## The mean nearest-neighbour distance of SiGe4 (C2/m) as a function of biaxial strain in the (100) plane

The aim of this series is to determine at which biaxial strain in the (100) plane the mean nearest-neighbour distance of SiGe4 (C2/m) reaches 2.480 Å, within 0.001 Å. Calculations with GFN1-xTB in tblite 0.8.0 are used to answer this. The runs are restricted to -1.6, -0.8, 0, +0.8 and +1.6 %, and no other settings are available.

The initial run was made at -1.6 % and produced 2.460 Å. The value obtained so far is too low. Since stretching a crystal usually moves its atoms apart, the next run was made at 0 %, which gives 2.479 Å. At 0 %, the result of 2.479 Å lies within the tolerance, and the search was concluded after two runs.